A crystal with a chosen lattice parameter a among crystals with the rock-salt structure

We search 11 crystals with the rock-salt structure for a lattice parameter a of 4.28 Å, within 0.08 Å, calculating one candidate at a time with PET-OMat-S in UPET. For every candidate, the mean atomic mass is known in advance:

```
candidate  mean atomic mass (u)
ZrN                          53
TiN                          31
HfN                          96
NbP                          62
LuBi                        192
SnP                          75
BeO                          13
VB                           31
HgO                         108
PtS                         114
CdTe                        120
```

Within crystals with the rock-salt structure, earlier results link a higher mean atomic mass to a larger lattice parameter a in most cases. This points the search to the next candidate.

1. Starting with HgO, we obtain a lattice parameter a of 4.93 Å.
2. The last value is too high. A lower mean atomic mass points to NbP, at 62 u, which gives 5.09 Å.
3. The result for NbP moved away from the target, against the rule of thumb. So the mean atomic mass is not all that counts, and the search continues. Since the value exceeds the target, BeO follows, with a lower mean atomic mass of 13 u. It yields 3.66 Å.
4. To raise the result, we choose ZrN, whose mean atomic mass of 53 u is higher. The calculation gives 4.60 Å.
5. To lower the result, we choose TiN, whose mean atomic mass of 31 u is lower. The calculation gives 4.25 Å.

The search stops here, since this crystal meets the requirement. It took five runs.